At which pressure does the lattice parameter a of TiAl (P4/mmm) reach 2.7638 Å, within 0.0020 Å? Calculations with CHGNet 0.3.0 in the chgnet package answer this. We can compute results at 0, 1.5, 3 and 6 GPa, and at no other setting.

The search begins at 6 GPa, with a result of 2.7335 Å. The current result is too low. Because pressure usually shortens the lattice parameters, the search turned to 1.5 GPa, which gave 2.7600 Å.

The value moved the right way but has not reached the target. We continue to 0 GPa. It yields 2.7692 Å. The search ends without a match. The settings 0 GPa and 1.5 GPa are neighbours, and the target of 2.7638 Å lies between their results. Neither result is within the tolerance. The closest is 1.5 GPa, with 2.7600 Å. A straight line between the two results reaches the target at about 0.9 GPa.